We need the share of Cl replaced by F that brings the Debye temperature of NaCl (rock salt) to 482 K, within 8 K. Runs are made with PBEsol in Quantum ESPRESSO. Results can be obtained only for 0, 25, 50, 75 and 100 %.

The first run is at 75 %. It gives 406 K. The value is below target. To find the direction, we run at 25 %. Result: 334 K. The change made it worse. We reverse and run at 100 %. It gives 478 K. The target was 482 K. This result is within the tolerance, so the search stops.